Target: a density of 5.195 g/cm³ for In6TeSe2S3 (Cm), within 0.004 g/cm³, reached by adjusting the strain along [100] under uniaxial stress. Method: PBE+D3(BJ), in the unnamed code. The possible settings for a run are limited to -3.6, -2.4, -1.2 and 0 %, so the answer has to be found among these values.

We begin at 0 %, which yields 5.143 g/cm³. So far the result is too low. It is known that stretching a crystal usually lowers its density. The search therefore continues with −1.2 %, and the calculation returns 5.169 g/cm³. A straight line through the last two runs reaches the target at about −2.4 %. The nearest available setting is −2.4 %, which gives 5.196 g/cm³. That is within the tolerance, and no further run is needed.